### Identification of a crystal of prescribed Young's modulus among crystals that contain lanthanum

Which of 14 crystals that contain lanthanum has a Young's modulus of 47 GPa, within 7 GPa? The Young's modulus is calculated with PET-OMat-S in UPET 0.3.1, one candidate at a time.

For each candidate, the mean nearest-neighbour distance from earlier calculations is given in the table below.

| candidate | mean nearest-neighbour distance (Å) |
|---|---|
| LaSn3 (Cu3Au type) | 3.4063 |
| LaAlGa (P-6m2) | 2.8088 |
| LaTiBi2O6 (R3) | 2.1332 |
| La4AlFe3O12 (Im-3m) | 2.0970 |
| LaPt2Si (R-3m) | 2.6812 |
| KLaSn2Se6 (P4/mmm) | 2.8859 |
| LaNiPtSi2 (I4mm) | 2.5336 |
| La3InN (Pm-3m) | 2.7837 |
| LaBi3 (Cu3Au type) | 3.5506 |
| LaSc2N3 (P-3m1) | 2.3587 |
| LaCeFe2Ge2 (P4mm) | 2.6047 |
| La3ZnTl2 (P-3m1) | 3.3544 |
| LaAl3Ni (I4mm) | 2.5613 |
| LaCeCu4 (F-43m) | 2.8175 |

In earlier results for crystals that contain lanthanum, the mean nearest-neighbour distance and the Young's modulus mostly change in opposite directions: a larger mean nearest-neighbour distance is accompanied by a lower Young's modulus. The choice of candidates follows this trend.

The first candidate is LaCeFe2Ge2, and its Young's modulus comes out as 64 GPa. The value exceeds the target. Next, LaPt2Si is chosen for its larger mean nearest-neighbour distance (2.6812 Å), and 87 GPa is obtained. For LaPt2Si, the rule of thumb fails, as the result departs from the target. Other factors besides the mean nearest-neighbour distance must play a part, and the search proceeds. Since the result is too high, a larger mean nearest-neighbour distance is required. The candidate KLaSn2Se6 (2.8859 Å) gives 22 GPa. By a straight line through the last two points, the target lies near a mean nearest-neighbour distance of 2.8072 Å. LaAlGa, with 2.8088 Å, comes closest and gives 115 GPa. Since the result is too high, a larger mean nearest-neighbour distance is required. The candidate LaCeCu4 (2.8175 Å) gives 48 GPa. The crystal looked for is thus identified, its result matching the target of 47 GPa.